We seek the pressure that brings the density of TaAs (I4_1md) to 13.05 g/cm³, within 0.04 g/cm³, using LDA calculations in ABINIT 10.8.3. Runs can be made only at 0, 4, 8 and 12 GPa.

First run, at 0 GPa: 12.79 g/cm³.

The value so far is too low. Since pressure raises the density, the next setting is 4 GPa, on the side this indicates. It gives 13.04 g/cm³. That meets the target of 13.05 g/cm³ within the tolerance, so no further run is needed.